Which of 9 crystals that contain yttrium has a maximum zone-centre phonon frequency without LO shift of 787.18 cm⁻¹, within 10.00 cm⁻¹? To answer this, I calculated the maximum zone-centre phonon frequency without LO shift of one candidate after another with MACE-MPA-0 in MACE. From earlier calculations, I have the following values of mean nearest-neighbour distance for the candidates.

| candidate | mean nearest-neighbour distance (Å) |
|---|---|
| YAlSi2O7 (C2) | 1.713 |
| YSc2InN4 (P2/m) | 2.293 |
| YTiAl2O6 (P4/mmm) | 1.981 |
| YSc5N6 (P-3m1) | 2.285 |
| NaYZr2O6 (Amm2) | 2.101 |
| YScAl2O6 (P-3m1) | 1.936 |
| YPt3 (Cu3Au type) | 2.929 |
| YSc2N3 (P-3m1) | 2.314 |
| RbYTiO4 (I4mm) | 2.167 |

Earlier results for crystals that contain yttrium show that those with a larger mean nearest-neighbour distance mostly have a lower maximum zone-centre phonon frequency without LO shift. I used this to guide the choice of the next candidate. Starting with YPt3, I obtain 180.09 cm⁻¹. To raise the result, I turned to YTiAl2O6, which has a smaller mean nearest-neighbour distance of 1.981 Å. Its result is 853.67 cm⁻¹. A linear estimate from the last two points gives a mean nearest-neighbour distance of about 2.075 Å, so I chose NaYZr2O6, whose mean nearest-neighbour distance of 2.101 Å is the nearest among the remaining candidates. This gives 790.09 cm⁻¹. This crystal is therefore the one I was looking for.